### BaZnSO (Cmcm): the strain along [100] under uniaxial stress that gives a wanted minimum direct gap

We searched for the strain along [100] under uniaxial stress that brings the minimum direct gap of BaZnSO (Cmcm) to 2.504 eV within 0.006 eV, using PBEsol+U in the unnamed plane-wave code. No setting other than -3, -2, -1 and 0 % can be run.

At 0 %, the starting value is 2.457 eV. With the first run at an extreme setting and its value too low, the search can only continue to one side. -2 % gives 2.545 eV. From a straight line through the last two runs, the estimate is -1.1 %. The run at -1 %, nearest to it, gives 2.505 eV. This lies close enough to the target of 2.504 eV, and the search is complete after three runs.